**Search over the share of Sr replaced by Ca for a target bulk modulus of Sr3PbO (Pm-3m)**

The share of Sr replaced by Ca at which the bulk modulus of Sr3PbO (Pm-3m) reaches 46.23 GPa, within 0.70 GPa, is sought by calculations with PBE+D3(BJ) in VASP. Calculations are available for 0, 33.3, 66.7 and 100 % only.

The first calculation, at 33.3 %, results in 48.25 GPa. Too high a value is obtained, so a second run is made at 66.7 % to establish the direction. The result is 52.14 GPa.

Since the last step was in the wrong direction, the next run is made at 0 %, on the other side. This yields 44.93 GPa. The target of 46.23 GPa falls between the results for 0 % and 33.3 %, which are adjacent settings, yet neither result is within the tolerance. 0 % comes closest, at 44.93 GPa. A straight line between the two results gives about 13 %.